At what biaxial strain in the (001) plane does the density of SiGeO4 (I-4) come to 2.908 g/cm³, within 0.006 g/cm³? To answer this, we ran calculations with CHGNet 0.3.0 in the chgnet package at a sequence of settings. Only the settings -3, -2, -1 and 0 % were available for runs, and no values between them have been computed.

At 0 %, the first calculation returned 2.874 g/cm³. The value obtained so far was too low, and since stretching a crystal usually lowers its density, the search moved to -1 %, which gave 2.911 g/cm³. That is close enough to the target of 2.908 g/cm³, and no further runs were needed. By interpolation between the runs, exactly 2.908 g/cm³ corresponds to a setting of about -0.92 %.